The aim is the biaxial strain in the (11-20) plane giving LiNbO3 (R3c) a volume per atom of 10.502 Å³, within 0.010 Å³, found by N12 calculations in VASP 6.6.1. The computed data cover only the settings -1, -0.5, 0, +0.5 and +1 %.

At 0 % the result is 10.396 Å³. It is known that stretching a crystal usually gives it more volume. As the value obtained so far is too low, +1 % is chosen next and yields 10.540 Å³. With the target bracketed by 0 % and +1 %, a run at +0.5 % yields 10.469 Å³. The search finds no suitable setting. Results for +0.5 % and +1 %, which are neighbours, bracket 10.502 Å³ without either falling within the tolerance. Interpolating linearly between them gives about +0.73 %, while the closest actual setting is +0.5 %, at 10.469 Å³.